Tuning the density of MnCoNi2 (Pmmm) by biaxial strain in the (001) plane

Looking for the biaxial strain in the (001) plane that gives MnCoNi2 (Pmmm) a density of 8.925 g/cm³ (within 0.020 g/cm³). Using PBEsol in VASP. Settings are limited to -2.4, -1.6, -0.8 and 0 %. Other values cannot be run.

Started at −2.4 %. Result: 9.248 g/cm³. So far the value is too high. We know that stretching a crystal usually lowers its density. That points to −1.6 %, which gives 9.146 g/cm³. A line through the last two points hits the target near +0.13 %. Closest option is 0 %. Got 8.933 g/cm³. The result is within the tolerance. The search is finished after three runs.

Full list of runs, in sequence:

| strain (%) | density (g/cm³) |
|---|---|
| −2.4 | 9.248 |
| −1.6 | 9.146 |
| 0 | 8.933 |